Task for AlInAsP (P3m1): tune the biaxial strain in the (0001) plane until the minimum direct gap hits 0.79 eV, within 0.01 eV. All runs use revPBE+D3(BJ) in CP2K. The only settings we can calculate are -2.4, -1.6, -0.8 and 0 %.

First run at 0 %: 0.86 eV.

At the extreme setting tried first, the value is too high, so only one direction is open. The next run takes -1.6 % and returns 0.79 eV. This meets the target of 0.79 eV, so no further runs are needed.